This search looks for the biaxial strain in the (001) plane at which Hf3Ni2Si3 (Cmcm) has a mean nearest-neighbour distance of 2.4542 Å, within 0.0009 Å. Each run uses r2SCAN in the unnamed plane-wave code. Runs are available only at 0, +0.5, +1 and +1.5 %.

The first run, at 0 %, gives 2.4430 Å. The last result was too low. The next setting was chosen on the side indicated by a known effect. That effect is that stretching a crystal usually moves its atoms apart. With +0.5 %, the value is 2.4484 Å. From a straight line through the last two runs, the target lies at about +1.04 %. At +1 %, the nearest setting, the result is 2.4543 Å. This value lies close enough to the target of 2.4542 Å. The search is complete.

Each run described above appears in the table below. The order is the order of computation.

| strain (%) | mean nearest-neighbour distance (Å) |
|---|---|
| 0 | 2.4430 |
| 0.5 | 2.4484 |
| 1 | 2.4543 |